### Strain along [100] under uniaxial stress needed for a given mean nearest-neighbour distance of Ta2NbVC4 (Pmm2)

The question is at which strain along [100] under uniaxial stress the mean nearest-neighbour distance of Ta2NbVC4 (Pmm2) reaches 2.1770 Å, within 0.0008 Å. Calculations with r2SCAN in GPAW 26.7.0 answer it. Runs are available only at -2.25, -1.5, -0.75 and 0 %.

Run one is at -0.75 % and gives 2.1747 Å. The last result was too low. The next setting was chosen on the side indicated by a known effect. That effect is that stretching a crystal usually moves its atoms apart. With 0 %, the value is 2.1789 Å. The settings -0.75 % and 0 % are neighbours. The target of 2.1770 Å lies between their results. Neither result is within the tolerance. The closer one is 0 %, with 2.1789 Å. A straight line between the two results reaches the target at about -0.34 %.